Problem: among 12 crystals that contain platinum, find one with a Debye temperature within 7.00 K of 213.06 K. Method: SevenNet-l3i5, in SevenNet, calculating one candidate after another.

Earlier calculations give the volume per atom of each candidate, listed in the table below.

```
candidate           volume per atom (Å³)
TiPt3 (Cu3Au type)                15.422
CdPtCl6 (R-3)                     23.462
PdPtSiGe (Pm)                     16.081
Al3NiPtRh (P4mm)                  13.540
Ni2PdPt (C2/m)                    13.518
InPtRuSb (Cm)                     19.646
BaPt4O8 (R-3m)                    16.537
MnCoNiPt (Pmm2)                   12.679
Ni5Pt (C2/m)                      11.841
Ni3PtSi3Ge (Pm)                   13.277
V6FePt (Pm-3)                     13.125
Al3NiPt (P3m1)                    15.029
```

Among crystals that contain platinum, a larger volume per atom mostly goes with a lower Debye temperature, according to earlier results. This helps us choose the next candidate.

1. Our first choice is Ni2PdPt, which gives 311.89 K.
2. The result is above the target. The next candidate should have a larger volume per atom, so we take BaPt4O8 (16.537 Å³) and obtain 262.01 K.
3. The linear estimate from the last two results is a volume per atom of about 19.500 Å³. We take InPtRuSb, whose volume per atom of 19.646 Å³ is nearest, and obtain 187.26 K.

Let us take stock. The rule behind the search, applied to the results we have, says the wanted crystal should have a volume per atom from 16.537 Å³ to 19.646 Å³. Checking the untried candidates shows that none has a value there. The search therefore finishes without a match, and the closest result is still InPtRuSb's, at 187.26 K.